## Tuning the lattice parameter a of K2ZrMoO6 (P4/mmm) by pressure

Calculations with PET-OMat-S in UPET were used to locate the pressure at which the lattice parameter a of K2ZrMoO6 (P4/mmm) came to 4.01 Å, within 0.01 Å. Only the settings 0, 2, 4, 6 and 8 GPa were available for the calculations.

The search began at 0 GPa, which gave 4.08 Å. The next step followed from the fact that pressure usually shortens the lattice parameters. Given that the value so far was too high, 2 GPa was evaluated and produced 4.06 Å. Continuing in the same direction beyond the last setting, a run at 6 GPa gave 4.03 Å. A linear estimate from the last two runs placed the target near 8.7 GPa. The run at 8 GPa, the closest available setting, yielded 4.01 Å. The target of 4.01 Å was thus met within the tolerance, and no further runs were made.